**Screening crystals that contain lead to match a target Debye temperature**

In this example we had 10 crystals that contain lead and wanted to find one with a Debye temperature of 153 K, within 10 K. We calculated the Debye temperature with PET-OMAD-S in UPET, one candidate at a time.

The mean nearest-neighbour distance of each candidate was already known from earlier calculations. We listed these values in the table below.

| candidate | mean nearest-neighbour distance (Å) |
|---|---|
| PbZrO3 (cubic perovskite) | 2.24 |
| Si9Pb (Imm2) | 2.37 |
| Ti2CdPb (Pmmm) | 2.95 |
| Pb3SeS2 (I4/mmm) | 2.95 |
| SnPb3Se2S2 (Pmmm) | 2.97 |
| Si5Ge6Pb (Pmm2) | 2.42 |
| SnPbTeSe (R3m) | 3.05 |
| CdPb4Te2Se3 (Cm) | 3.04 |
| CdPb2Te3 (P-3m1) | 3.11 |
| Zn2SnPbSb2As2 (P1) | 2.56 |

We used a trend seen in earlier results for crystals that contain lead: those with a larger mean nearest-neighbour distance mostly had a lower Debye temperature. This guided which candidate we picked.

We began with SnPb3Se2S2 and obtained a Debye temperature of 200 K. The last value was too high, so we looked for a larger mean nearest-neighbour distance. With 3.11 Å, CdPb2Te3 fit, and it gave 154 K. This was the crystal we had been looking for, so the search stopped here.